Band gap across crystals of four elements

I used HSE06 in VASP to find which of 13 crystals of four elements reaches a band gap of 1.7 eV. The tolerance was 0.2 eV, and each run covered one candidate. I took structures that had already been relaxed with r2SCAN.

The candidates and their known mean atomic mass:

```
candidate    structure  mean atomic mass (u)
BeAl2SiN4        I-42m                  18.4
In6AsPN4          P3m1                  70.9
Cd2SiGeAs4         I-4                  78.2
Mg2Zn4Te3S3         Cm                  65.8
Ag3Bi2SbSe6      P-3m1                 111.4
Ag2HgGeSe4       I-42m                 100.6
AlGaIn2N4           Cm                  47.8
ScAl2GaN4         P2/m                  28.1
KScHf2O6          Amm2                  53.7
ZnIn2SnO6           R3                  51.0
Sc2GeTe3Se        Imm2                  89.2
VMnCuF6         P4_2nm                  31.5
Hf2TiSiO8        I-4m2                  46.7
```

I went by a trend seen in earlier results for crystals of four elements. Those with a higher mean atomic mass mostly have a smaller band gap. I started with KScHf2O6, which gives 5.1 eV. That is too high. So the next candidate has a higher mean atomic mass: Ag2HgGeSe4, at 100.6 u. It gives 0.5 eV. From the last two runs, a linear estimate gives a mean atomic mass of roughly 88.4 u. Sc2GeTe3Se has 89.2 u, the nearest of those left. The result is 0.8 eV. This falls short. Cd2SiGeAs4 has a lower mean atomic mass, 78.2 u, so I tried it next. It gives 1.0 eV. The result is below the target. I moved to a crystal with a lower mean atomic mass, Mg2Zn4Te3S3 with 65.8 u. It comes out at 1.6 eV. This is the one. The search among the crystals stops here.